The aim here is to find the biaxial strain in the (11-20) plane that gives Ca2PbF6 (P-3m1) a mean nearest-neighbour distance of 2.390 Å within 0.001 Å. All calculations were done with SevenNet-0 in SevenNet. Only -0.5, 0, +0.5 and +1 % can be used as settings.

A first run at -0.5 % results in 2.381 Å. The value so far is too low. Since stretching a crystal usually moves its atoms apart, I moved to +0.5 %, which gave 2.395 Å.

A linear estimate from the last two points gives about +0.14 %, so I chose the nearest available setting, 0 %. This yields 2.390 Å. The value is within the tolerance, so the search was complete after three runs.